# Tuning the density of states near the Fermi level of W2MoSi6 (C2/m) by thickness of a film with (100) faces

The aim is to find the thickness of a film with (100) faces at which the density of states near the Fermi level of W2MoSi6 (C2/m) reaches 0.56 states/eV per atom, within 0.03 states/eV per atom. This is determined with WC calculations in GPAW 26.7.0. The crystal structures had been relaxed with r2SCAN before these calculations. Runs are available at 3.9, 7.8, 11.7 and 15.6 Å and at no intermediate or further settings.

A first run at 15.6 Å results in 0.31 states/eV per atom. The first run used a setting at one end of the available range, and the result was too low. Only settings on one side are therefore left, and 11.7 Å was run next. It gave 0.40 states/eV per atom. The last step did not go far enough, although the direction was correct. The run at 3.9 Å gives 0.84 states/eV per atom. With the target between the results at 3.9 Å and 11.7 Å, a run at 7.8 Å is made next and gives 0.57 states/eV per atom. Since this is close enough to 0.56 states/eV per atom, the search is complete.